Calculations with PBE in ABINIT 10.8.3 were used to determine at which biaxial strain in the (001) plane the density of states near the Fermi level of Zr2HfAl3Ni3 (Amm2) came to 0.500 states/eV per atom, within 0.004 states/eV per atom. Only the settings 0, +1.5, +3 and +4.5 % were available for the runs.

The first run, at +3 %, gave 0.540 states/eV per atom.

Too high a value had been obtained, and with only one run the direction was unclear. At +1.5 %, the second run gave 0.523 states/eV per atom.

A straight line through the last two runs reached the target at about -0.5 %. The nearest available setting was 0 %, which gave 0.501 states/eV per atom.

The search was therefore finished, having reached 0.500 states/eV per atom within the tolerance.

For reference, the runs were gathered in the following table in chronological order.

```
strain (%)  DOS within 0.2 eV of the Fermi level (states/eV per atom)
3                                                               0.540
1.5                                                             0.523
0                                                               0.501
```